The task is to find, among 11 crystals of three elements, one with a minimum direct gap of 3.9 eV, within 0.2 eV. Candidates are calculated one by one with HSE06@PBE in GPAW. Before these calculations, the structures had been relaxed with r2SCAN.

For guidance, here is the known mean atomic mass of each candidate:

| candidate | mean atomic mass (u) |
|---|---|
| GeSnO4 (P321) | 43 |
| Zn6TeS5 (C2) | 57 |
| HfSi3O8 (P3m1) | 33 |
| AlHO2 (Pa-3) | 15 |
| Zn7CdO8 (P3m1) | 44 |
| MgZnTe2 (R3m) | 86 |
| Si5SnC6 (C2) | 28 |
| Li2CO3 (P6_3/mmc) | 12 |
| ZrSiO4 (P2) | 31 |
| CdCO3 (R-3c) | 34 |
| ZrGe3O8 (C2/m) | 36 |

The choice is guided by earlier results. For crystals of three elements, a higher mean atomic mass mostly means a smaller minimum direct gap.

1. HfSi3O8 is calculated first and gives 6.2 eV.
2. Too high. Next comes Zn6TeS5, whose mean atomic mass is higher at 57 u. Its result is 2.7 eV.
3. A straight line through the last two results puts the target at a mean atomic mass of about 49 u. Of the remaining candidates, Zn7CdO8 comes nearest, at 44 u. It gives 1.7 eV.
4. Zn7CdO8 does not follow the rule of thumb. Its result lies further from the target. The mean atomic mass is clearly not the only factor, and the search goes on. Since the result is too low, the next choice is CdCO3, with a lower mean atomic mass of 34 u. The calculation gives 5.5 eV.
5. By a linear estimate, the target corresponds to a mean atomic mass of about 38 u. Among those left, ZrGe3O8 (36 u) is closest. The calculation gives 3.8 eV.

Its result meets the target of 3.9 eV. This crystal is the answer.